We have 10 crystals of space group Amm2 and want one whose band gap is 3.4 eV, give or take 0.1 eV. The band gap is calculated with Quantum ESPRESSO at the PBEsol level, one crystal at a time. Before these calculations, the crystal structures were relaxed with a different method, PBE. For every candidate we already know the mean atomic mass, as shown in the following table.

\begin{tabular}{lr}
\hline
candidate & mean atomic mass (u) \\
\hline
NbPb2SbO6 & 72.5 \\
ZnBe3O4 & 19.6 \\
LaNbPb2O6 & 74.2 \\
ZrHfTi2Se8 & 83.1 \\
RbLaZr2O6 & 50.3 \\
TaMoSi2Ge2 & 79.7 \\
SrLa4PbO8 & 69.9 \\
NaYZr2O6 & 39.0 \\
BaSrZr2O6 & 50.3 \\
Ta2NbAsO10 & 49.3 \\
\hline
\end{tabular}

A helpful pattern from earlier results on crystals of space group Amm2 is that a higher mean atomic mass usually comes with a smaller band gap. We follow it when choosing.

We begin with BaSrZr2O6, which gives a band gap of 3.2 eV.

That falls short of the target, so we choose a candidate with a lower mean atomic mass, namely NaYZr2O6 at 39.0 u. The calculation gives 3.4 eV.

The result is near enough to 3.4 eV, and this crystal is the one we wanted.